Which of 14 films with (100) faces that contain antimony has a surface energy of 1.392 J/m², within 0.040 J/m²? The surface energy is calculated with PBEsol in VASP, one candidate at a time. For every candidate, earlier calculations provide the mean nearest-neighbour distance, listed below.

| candidate | crystal structure | film | mean nearest-neighbour distance (Å) |
|---|---|---|---|
| SbSe3(100) | P4/mmm | 11.6 Å | 2.710 |
| AlSb(100) | I-4m2 | 10.9 Å | 2.820 |
| Al5Sb3As2(100) | I-4m2 | 4.2 Å | 2.505 |
| GaPt2Sb(100) | Pmn2_1 | 5.7 Å | 2.523 |
| Ga2InSb2As(100) | I-4m2 | 11.0 Å | 2.809 |
| CeAgSb2(100) | P4/nmm | 4.4 Å | 2.864 |
| Al2GaSb3(100) | Imm2 | 8.7 Å | 2.652 |
| AlGaInSb3(100) | Imm2 | 4.4 Å | 2.652 |
| Al4GaSb5(100) | Imm2 | 8.7 Å | 2.654 |
| Ga3SbAs2(100) | Imm2 | 8.2 Å | 2.473 |
| InSb(100) | I-4m2 | 8.7 Å | 2.981 |
| In3SbAsP(100) | Imm2 | 10.9 Å | 2.618 |
| Al4BSb5(100) | Imm2 | 6.3 Å | 2.504 |
| Co2Sb(100) | P4/nmm | 3.7 Å | 2.390 |

Previous results for films with (100) faces that contain antimony point to a simple pattern. Where the mean nearest-neighbour distance is larger, the surface energy is mostly lower, and the search follows that.

We start with AlGaInSb3(100). Its surface energy comes out at 0.460 J/m².

That is too low, so a crystal with a smaller mean nearest-neighbour distance is next: Co2Sb(100), whose mean nearest-neighbour distance is 2.390 Å. It gives 1.375 J/m².

This crystal meets the target, so the search is done.